## Search over strain along a shortest lattice vector under uniaxial stress for a chosen electron affinity in SnS2 (single layer)

The question is which strain along a shortest lattice vector under uniaxial stress gives SnS2 (single layer) an electron affinity of 5.284 eV, within 0.010 eV. It is answered by calculations with PBEsol, carried out in GPAW. Calculations are available only at the following settings: 0, +1, +2 and +4 %.

The first setting tried is 0 %, and the value there is 5.208 eV.
The search proceeds to +1 % and obtains 5.289 eV. This follows from the first run, made at the edge of the range, having returned too low a value, which left only one side to explore.
The result agrees with the target of 5.284 eV within the tolerance, so the search stops here.
Interpolated between the runs, the setting for exactly 5.284 eV is about +0.94 %.